We look for the pressure that brings the density of SrZrAl2O6 (P4/mmm) to 5.511 g/cm³ within 0.007 g/cm³, using r2SCAN+D3(BJ) in the unnamed code. Runs are possible at 0, 2, 4 and 6 GPa, and at no other setting.

The search begins at 2 GPa, which gives 5.560 g/cm³. We know that pressure raises the density. With the current value too high, this points to 0 GPa, which yields 5.510 g/cm³. With this run the target 5.511 g/cm³ is met within the tolerance. The search is complete after two runs. An interpolation between the runs gives about 0.04 GPa for exactly 5.511 g/cm³.